## Finding the share of Co replaced by Ni that gives Ti3Co3Si2Ge (P-6) the lattice parameter c I want

The question is at which share of Co replaced by Ni the lattice parameter c of Ti3Co3Si2Ge (P-6) reaches 3.6427 Å, within 0.0008 Å, and PBEsol calculations in Quantum ESPRESSO 7.5 are used to find it. Only 0, 33.3, 66.7 and 100 % are available as settings for the runs.

At 100 %, the first result is 3.6413 Å. The first run used the setting at the very end of the range, and its result was too low, so the search continued with the settings on the only side left, beginning with 33.3 %. It gave 3.6576 Å.

The target is bracketed by the runs at 33.3 % and 100 %. Trying 66.7 %, which lies between the two, gives 3.6451 Å. Since 66.7 % and 100 % are neighbours and their results fall on either side of 3.6427 Å, there is no setting left between them to try. Neither is within the tolerance, so the best we can report is 100 % with 3.6413 Å, along with a linear estimate of about 88 % for where the target would be reached.